Finding the right share of In replaced by B for the mean nearest-neighbour distance of InAlN2 (Cm)

You wanted to know what share of In replaced by B brings the mean nearest-neighbour distance of InAlN2 (Cm) to 1.8046 Å, give or take 0.0200 Å. I ran PBEsol calculations in GPAW 26.7.0 to find out. Bear in mind that the only settings available for runs are 0, 33.3, 66.7 and 100 %.

Starting at 0 %, I obtained 1.9572 Å. The first run used a setting at one end of the range, and its result was too high. That leaves only the settings on one side, so I tried 66.7 % next, which gave 1.7123 Å.

Drawing a straight line through the last two results gives about 42 % for the target. The closest setting I could use was 33.3 %, and there the result was 1.8079 Å. That falls within the tolerance, so no further runs were needed.